We want to know the biaxial strain in the (0001) plane for which the band gap of AlBPN (P3m1) comes to 0.945 eV within 0.030 eV. Calculations with PBEsol, carried out in VASP, will tell us. The set of possible settings is fixed: runs can be made at -3, -2, -1 and 0 %, but not at any other value.

Our first run is at −3 %, and it comes out at 0.552 eV. Run one took an extreme setting and fell short. Settings on one side are all that is left. Trying −1 % gives 0.947 eV.

The result is within the accepted tolerance, so we can stop. For an exact value of 0.945 eV, interpolation between the runs gives a setting of about −1.01 %.